Finding the share of Br replaced by Cl that gives Na3LiBr4 (P-43m) the wanted electronic permittivity

My target is an electronic permittivity of 2.20 for Na3LiBr4 (P-43m), with a tolerance of 0.01. I vary the share of Br replaced by Cl and calculate each setting with PBE in VASP. I have set up calculations at 0, 25, 50, 75 and 100 % only. Settings between these values are not possible.

My first calculation was at 25 %. The result is 2.35. The value is above the target, and with a single point I cannot tell which way to move. I tried 0 % next and got 2.39. The last step went the wrong way, so I went to 50 % on the other side. It gives 2.29. A straight line through the last two runs reaches the target at about 95 %. The nearest available setting is 100 %, which gives 2.16. The linear estimate from the last two runs is about 85 %. At 75 %, the nearest setting I can use, the result is 2.23. Neither 75 % nor 100 % gives a result within the tolerance, although they are neighbouring settings and the target of 2.20 lies between their results. The nearest I can get is 75 %, with 2.23. By a straight line between the two results, the target would be reached at about 86 %.